The search covers 10 crystals of space group I-4m2, with a target formation energy of -0.51 eV/atom and a tolerance of 0.10 eV/atom. The formation energy of one candidate at a time is calculated with r2SCAN+D3(BJ) in the unnamed plane-wave code. The table below gives the known mean atomic mass of each candidate.

| candidate | mean atomic mass (u) |
|---|---|
| ZnCd2Se2S | 80 |
| Zn3TeS2 | 65 |
| MgHg4S5 | 99 |
| Cd5S4O | 71 |
| Zr2SiGeO8 | 34 |
| YSc2InN4 | 44 |
| Hg3TeS2 | 132 |
| Hf2SiGeO8 | 49 |
| MgHg4Te5 | 146 |
| Cd3TeS2 | 88 |

Earlier results for crystals of space group I-4m2 show that a higher mean atomic mass mostly comes with a higher formation energy. This trend guides the choice of candidates.

First, Cd5S4O is calculated. Its formation energy is -0.89 eV/atom. The result is too low. The next candidate, ZnCd2Se2S, has a higher mean atomic mass (80 u) and gives -0.79 eV/atom. A straight line through the last two results puts the target at a mean atomic mass of about 105 u. Of the remaining candidates, MgHg4S5 comes nearest (99 u) and gives -0.55 eV/atom. The search ends here, since this crystal meets the target within the tolerance.